This search asks which share of Se replaced by S gives GaIn2Se3 (single layer) a lattice parameter a of 3.893 Å, to within 0.008 Å. Each step is a PBE calculation in GPAW. Only the settings 0, 33.3, 50, 83.3 and 100 % are available for calculation.

Starting at 33.3 %, we get 3.929 Å.

That is too high, and one run does not show which way to go, so we try 83.3 %. It gives 3.844 Å.

A linear estimate places the target around 54 %. We take the nearest setting, 50 %, and obtain 3.896 Å.

That meets the target of 3.893 Å within the tolerance, so no further runs are needed.